From 16 crystals that contain niobium, a crystal is to be identified whose mean nearest-neighbour distance is 1.98 Å, within 0.03 Å. The mean nearest-neighbour distance is obtained one candidate at a time from PBEsol calculations in Quantum ESPRESSO.

The table below lists the mean atomic mass of each candidate, which is already known.

```
candidate,mean atomic mass (u)
NbMoO4 (C2/m),42.1
TiNb4CN4 (P3m1),48.8
Nb4N5 (I4/m),49.1
TaNb3C4 (Pm-3m),63.5
NbVSb2O10 (Pm),39.1
KNbO3 (C2/m),36.0
NbSnPb2O6 (P4/mmm),72.2
Nb8Ni2SiSn (P422),84.0
Ba2LaNbO6 (C2/m),60.2
Nb6GaSn (Pm-3),93.2
Nb7W (I4/mmm),104.3
TiNbCrN3 (P-3m1),39.1
TiNb6N7 (R-3m),50.2
TaNb2N3 (Amm2),68.1
Hf5NbN6 (C2/m),89.1
Nb3Fe (Fm-3m),83.6
```

Earlier results for crystals that contain niobium show that those with a higher mean atomic mass mostly have a larger mean nearest-neighbour distance. This guides the choice of candidates. The first crystal calculated is NbSnPb2O6, with a result of 2.18 Å. As the value exceeds the target, the next candidate should have a lower mean atomic mass. This is Ba2LaNbO6, at 60.2 u, which gives 2.17 Å. The result lies above the target. The next choice is therefore NbMoO4, whose mean atomic mass of 42.1 u is lower. Its result is 1.97 Å. The search is thus complete: this crystal meets the requirement within the tolerance.